## Selecting from crystals that contain vanadium by maximum zone-centre phonon frequency without LO shift

Find which of 9 crystals that contain vanadium has a maximum zone-centre phonon frequency without LO shift within 20.0 cm⁻¹ of 483.9 cm⁻¹. Each candidate is calculated in turn, using SevenNet-0 in SevenNet. We begin with the volume per atom of each candidate, known from earlier calculations.

```
candidate          volume per atom (Å³)
VCr2N3 (P-6m2)                    8.469
Hf2VCN2 (P-3m1)                  11.113
Ca2VMnO6 (P4/mmm)                11.347
ZrVMn (Imma)                     15.469
VIn2CS (P-6m2)                   19.031
VMo3Si4Ge4 (Imm2)                14.297
VBO4 (Cmmm)                       8.454
HfTi2VO8 (Cmm2)                  11.175
TiVO4 (I-4m2)                    11.589
```

Earlier results suggest that, for crystals that contain vanadium, a larger volume per atom usually comes with a lower maximum zone-centre phonon frequency without LO shift, so we choose accordingly. The first candidate is Ca2VMnO6. Its maximum zone-centre phonon frequency without LO shift comes out at 562.2 cm⁻¹. Since the value exceeds the target, we choose a larger volume per atom: TiVO4 (11.589 Å³), which gives 481.6 cm⁻¹. The result agrees with the target of 483.9 cm⁻¹ within the tolerance, so this is the crystal sought.